## Memo: which of the crystals of space group Pmm2 meets the wanted formation energy

Out of 12 crystals of space group Pmm2, I want one whose formation energy comes to -0.482 eV/atom within 0.100 eV/atom. The calculations use PBE in VASP, and I do them for one candidate at a time.

Earlier calculations give the mean nearest-neighbour distance for each candidate, as follows.

| candidate | mean nearest-neighbour distance (Å) |
|---|---|
| LiTi2AlO6 | 1.80 |
| VCrW2N4 | 2.11 |
| Al7GaAs4P4 | 2.42 |
| LaSc6AlN8 | 2.20 |
| HfCrN2 | 2.13 |
| YScAl2Ga2N6 | 2.09 |
| GaTlAsP | 2.51 |
| Ga3Au3Bi2 | 2.67 |
| PtRu11 | 2.64 |
| Sr2ZrHfO6 | 2.19 |
| AlBSbP | 2.20 |
| Ag2AuIr | 2.81 |

For crystals of space group Pmm2, earlier results link a larger mean nearest-neighbour distance to a higher formation energy in most cases. That guided which candidate I took. The first candidate is HfCrN2, with a formation energy of -0.879 eV/atom. That is too low, so the next candidate should have a larger mean nearest-neighbour distance. I chose LaSc6AlN8, whose mean nearest-neighbour distance is 2.20 Å. It gives -1.595 eV/atom. Contrary to the rule, LaSc6AlN8 ends up further from the target. Mean nearest-neighbour distance does not decide everything, and the search goes on. Since the result is below the target, I picked a crystal with a larger mean nearest-neighbour distance: GaTlAsP, at 2.51 Å. It gives -0.068 eV/atom. The straight line through the last two results meets the target near a mean nearest-neighbour distance of 2.43 Å, so I ran Al7GaAs4P4, whose mean nearest-neighbour distance of 2.42 Å is the closest left. It gives -0.529 eV/atom. That is within tolerance of the target, so this is the crystal the search was for.